For Cr3B4 (Immm), the biaxial strain in the (100) plane giving a density of 5.820 g/cm³, within 0.020 g/cm³, is located through PBEsol calculations in GPAW. Calculations can be set up at 0, +1.5, +3 and +4.5 % and at no other settings.

The first run, at 0 %, gives 6.059 g/cm³. The current value is too high, and stretching a crystal usually lowers its density. The search therefore moves to +3 %. The result there is 5.822 g/cm³. This is close enough to 5.820 g/cm³. The search is complete.